For MgSnP2S6 (single layer), we seek the biaxial strain in its plane that yields a band gap of 2.137 eV to within 0.005 eV, by means of r2SCAN calculations in VASP 6.6.1. No settings other than -1.6, -0.8, 0, +0.8 and +1.6 % were included in the calculations.

Starting at 0 %, we obtain 2.166 eV. The value so far is above the target. To establish the direction of change, a second run is made at -1.6 %, returning 2.107 eV. The last two runs, joined by a straight line, indicate a setting of about -0.79 %. The nearest available choice is -0.8 %, returning 2.139 eV. The result agrees with 2.137 eV to within the tolerance, so the search ends here, after three runs in total.